# Finding the right biaxial strain in the (0001) plane for a target volume per atom in TaNbC2 (P-6m2)

Using PBE in VASP, I looked for the biaxial strain in the (0001) plane at which the volume per atom of TaNbC2 (P-6m2) equals 11.643 Å³ to within 0.030 Å³. The settings available to me were limited to -1.5, -0.75, 0, +0.75 and +1.5 %.

At -1.5 %, the result is 11.344 Å³.

So far the value was too low. It is well established that stretching a crystal usually gives it more volume, so the next setting to try was -0.75 %, and it gave 11.485 Å³.

Fitting a straight line to the last two runs points to about +0.09 %. The nearest setting, 0 %, gives 11.628 Å³.

This is within the tolerance, so the search is over.